Among 8 crystals of space group R-3m, one with a basal-plane phonon-limited electron mobility at 300 K of 45.7 cm²/(V s) is sought, within 9.0 cm²/(V s). The candidates are calculated one by one with r2SCAN in VASP 6.6.1. Mobilities combine HSE06 bands (VASP) with GGA electron–phonon couplings (Quantum ESPRESSO). Each candidate has a known band gap from previous calculations. The table shows these values.

```
candidate	band gap (eV)
MgHfN2	1.6
Ca2TeSe	2.0
Sr2TeS	2.1
NaScS2	2.1
Ca2SeS	2.6
Ca2TeS	1.8
MgZrN2	1.4
Mg2TeS	0.9
```

Earlier results for crystals of space group R-3m show a trend. Those with a larger band gap mostly have a lower basal-plane phonon-limited electron mobility at 300 K. This trend guides the choice of candidates.

First, Ca2TeS is calculated. It gives 75.5 cm²/(V s).

This is too high. So a crystal with a larger band gap is next: Ca2TeSe, with 2.0 eV. It gives 76.7 cm²/(V s).

The result for Ca2TeSe moved away from the target, against the rule of thumb. So the band gap is not all that counts. The search goes on. We need a lower value, so we choose NaScS2 with its larger band gap of 2.1 eV. It gives 42.0 cm²/(V s).

This crystal is the one that was searched for.